Which of 10 films that contain oxygen has an ionisation energy of 6.4 eV, within 0.1 eV? To find out, we calculate the ionisation energy for one candidate after another with PBE in Quantum ESPRESSO 7.5. For each candidate, the mean nearest-neighbour distance is known from earlier work, and the table below summarises it.

```
candidate       crystal structure                     film  mean nearest-neighbour distance (Å)
Sr2TiSnO6(100)               I4/m                    8.5 Å                                2.054
TiO2(100)                    C2/m                    5.9 Å                                1.849
SiGeO4(100)                  P2_1                    4.4 Å                                1.656
TiSnO4(100)                 I-4m2                    5.8 Å                                1.932
Si2SO3(100)                     –    8 Å, S at the surface                                1.830
ScNbO4(001)                I4_1/a                    8.0 Å                                1.914
GeO2(001)                P4_12_12                   11.0 Å                                1.740
SiO2(0001)                 P3_221                    5.5 Å                                1.581
Zn3CdO4(11-20)               P3m1                    5.0 Å                                1.949
Sr3Mn2O5(001)                   –  13 Å, Mn at the surface                                2.288
```

The choice is guided by a pattern seen in earlier results for films that contain oxygen: a larger mean nearest-neighbour distance mostly comes with a lower ionisation energy.

A first calculation for GeO2(001) gives an ionisation energy of 8.1 eV. The target lies below this value. The next crystal should have a larger mean nearest-neighbour distance, and Zn3CdO4(11-20), at 1.949 Å, is chosen. Its result is 5.9 eV. The linear estimate from the last two results is a mean nearest-neighbour distance of about 1.901 Å, so we take ScNbO4(001), whose mean nearest-neighbour distance of 1.914 Å is nearest among those left. It gives 7.6 eV. That is too high, so a crystal with a larger mean nearest-neighbour distance is next: TiSnO4(100), whose mean nearest-neighbour distance is 1.932 Å. It gives 6.4 eV. This crystal therefore fulfils the search, which ends after four runs.